Tuning the mean nearest-neighbour distance of YAuS2 (P3m1) by varying the share of S replaced by Se

This section finds the share of S replaced by Se that gives YAuS2 (P3m1) a mean nearest-neighbour distance of 2.67 Å, within 0.01 Å. All runs used PET-OMat-S as implemented in UPET 0.3.1. Only 0, 16.7, 66.7, 83.3 and 100 % are available as settings for the runs.

A first calculation at 100 % yields 2.70 Å. The result of the first run was too high. That run used a setting at the end of the range, so only one side was left to search. With 83.3 %, the value was 2.67 Å. The search stops here, since the result matches 2.67 Å within the tolerance.